# Setting the heat capacity at 300 K of Ca3BiN (Pm-3m) through adjustment of the share of Ca replaced by Sr

For Ca3BiN (Pm-3m), the share of Ca replaced by Sr is sought at which the heat capacity at 300 K equals 23.2 J/(K·mol of atoms) within 0.1 J/(K·mol of atoms). The search uses PBEsol as implemented in VASP. The set of permitted settings is limited to 0, 33.3, 66.7, 83.3 and 100 %, and any run must use one of these.

Starting at 66.7 % yields 23.8 J/(K·mol of atoms). That is too high, but which way to go is not yet known from one run. A trial at 33.3 % gives 23.6 J/(K·mol of atoms). The change was in the right direction but too small. A run further along, at 0 %, gives 23.2 J/(K·mol of atoms). This is within tolerance of the target, so the search ends here.